**Finding the shear strain between [001] and [100] that gives NiRu (P4/mmm) a chosen minimum optical phonon frequency**

We look for the shear strain between [001] and [100] that gives NiRu (P4/mmm) a minimum optical phonon frequency of 187.3 cm⁻¹, to within 0.9 cm⁻¹. Each run is a PET-OMAD-S calculation in UPET. We may pick from 0, +1.5, +3 and +4.5 %. No other setting can be run.

We start at 0 %. The result is 196.2 cm⁻¹. The first run used the setting at one end of the range. Its result was too high. Only settings on one side remain, so +1.5 % comes next. It gives 193.4 cm⁻¹. The linear estimate from the last two runs is +4.8 %. Nearest to that is +4.5 %, which gives 178.5 cm⁻¹. A straight line through the last two runs reaches the target near +2.7 %. The closest available setting is +3 %. It gives 187.1 cm⁻¹. That is close enough to 187.3 cm⁻¹. The search stops after four runs.